# Which of the crystals that contain titanium has the required c-axis Drude plasma energy

Exercise: which of 12 crystals that contain titanium has a c-axis Drude plasma energy of 3.3 eV, within 0.2 eV? The c-axis Drude plasma energy is calculated one candidate at a time with PBE in VASP 6.6.1.

For each candidate, the volume per atom from earlier calculations is:

| candidate | structure | volume per atom (Å³) |
|---|---|---|
| TiAl4 | R-3m | 16.701 |
| TiGa2 | P6/mmm | 15.973 |
| LiTiS2 | R-3m | 15.972 |
| TiAlCoIr | P4mm | 13.556 |
| TiMoC | P3m1 | 12.651 |
| TiAlSb2 | P-4m2 | 31.127 |
| TiNbAl2 | P4/mmm | 16.520 |
| TiTaB2 | R-3m | 11.877 |
| TiAlN | I-4m2 | 12.012 |
| TiCrCN | R3m | 9.336 |
| Hf2TiC3 | P-3m1 | 11.785 |
| Hf2TiCN2 | P3m1 | 11.308 |

In earlier results for crystals that contain titanium, crystals with a larger volume per atom mostly have a lower c-axis Drude plasma energy. This rule, which applies to crystals that contain titanium, directs the search.

The first run concerns Hf2TiCN2 and gives 5.0 eV.

The value exceeds the target, so the choice moves to a larger volume per atom. TiAl4 (16.701 Å³) gives 3.3 eV.

This is the required crystal. The search took two runs.